# Searching crystals of three elements for a target bulk modulus

Among 12 crystals of three elements, we want one whose bulk modulus comes to 35.17 GPa, within 8.00 GPa. Calculations run one candidate at a time with PBEsol in the unnamed code. Earlier calculations give the volume per atom of each candidate, listed below.

```
candidate,structure,volume per atom (Å³)
Th3ScAs4,Pm-3m,25.259
Cu4AuSn,F-43m,13.915
Hf2TiSi3,P-3m1,17.626
KClO3,R3m,16.509
Ta3AlC,Pm-3m,15.362
TiNbC,R3m,13.345
TaAlO4,C2/m,11.775
TaNbMo2,Heusler,16.307
Ga3In4As7,R3m,25.829
Ti3Cu2Mo,P4/mmm,14.467
TaCu3Se4,P-43m,21.885
RbBiTe2,P6_3/mmc,37.725
```

In earlier results for crystals of three elements, the ones whose volume per atom is larger mostly have a bulk modulus that is lower, so the volume per atom is a useful guide here.

1. The search begins with Ta3AlC. Its bulk modulus is 220.46 GPa.
2. The result is too high, so the next volume per atom should be larger. RbBiTe2 has 37.725 Å³. It gives 27.26 GPa.

That fits the target of 35.17 GPa, so this crystal is the answer.